# The density of crystals of space group P3m1 and the selection of a candidate

In this section, 8 crystals of space group P3m1 were searched for one with a density of 4.937 g/cm³ to within 0.200 g/cm³. The runs were made one after another with MACE-MPA-0 in MACE 0.3.16. The values of the mean atomic mass, known in advance for each candidate, are collected below.

\begin{tabular}{lr}
\hline
candidate & mean atomic mass (u) \\
\hline
WMoSi2C4 & 48 \\
TaVMo & 109 \\
Sn3TeSeS & 99 \\
Mg3MnZn2O6 & 30 \\
TiCo6Si3Ge3 & 54 \\
TiPdRuSi6 & 47 \\
Si2GeC3 & 27 \\
TaNb2CN2 & 68 \\
\hline
\end{tabular}

Earlier results for crystals of space group P3m1 had shown that those with a higher mean atomic mass mostly had a higher density, and this guided the choice.

1. For TaVMo, the first candidate, the density was 11.443 g/cm³.
2. As the value was above the target, Mg3MnZn2O6 was calculated next, having a lower mean atomic mass, 30 u. It gave 3.920 g/cm³.
3. A straight line through the last two results put the target at a mean atomic mass of about 41 u. Of the candidates left, TiPdRuSi6 came nearest, at 47 u, and it gave 4.957 g/cm³.

With this, the crystal in question had been found, and the search concluded.